Calculations with MACE-MPA-0 in MACE were used to find the pressure that brings the mean nearest-neighbour distance of AlCuAg2 (P4/mmm) to 2.655 Å within 0.007 Å. Within this data set, the setting takes the values 0, 4, 8 and 16 GPa only.

The first run, at 0 GPa, gives 2.791 Å. The result is too high. The side of the next step is fixed by the fact that pressure usually brings the atoms closer together, and the run at 8 GPa gave 2.727 Å. A linear estimate based on the last two runs gives about 17.0 GPa. Of the available settings, 16 GPa is closest. It yields 2.653 Å. The result at 16 GPa, 2.653 Å, lies within the tolerance, so the search ends after three runs.

Table of all runs, in order of execution:

| pressure (GPa) | mean nearest-neighbour distance (Å) |
|---|---|
| 0 | 2.791 |
| 8 | 2.727 |
| 16 | 2.653 |